For Sn5Se7S3 (P3m1), the aim is a density of 5.342 g/cm³, within 0.010 g/cm³. The question is what biaxial strain in the (0001) plane gets there, and rev-vdW-DF2 calculations in VASP answer it. The search is confined to -3, -1.5, 0, +1.5 and +3 %, as these are the only settings at which runs can be made.

A first calculation is made at +1.5 %. It returns 5.378 g/cm³. The result so far is too high, and physics points the way: stretching a crystal usually lowers its density. Moving accordingly to +3 % gives 5.335 g/cm³. That meets the target within the tolerance, so no further runs are needed. For exactly 5.342 g/cm³, interpolation between the runs gives a setting of about +2.76 %.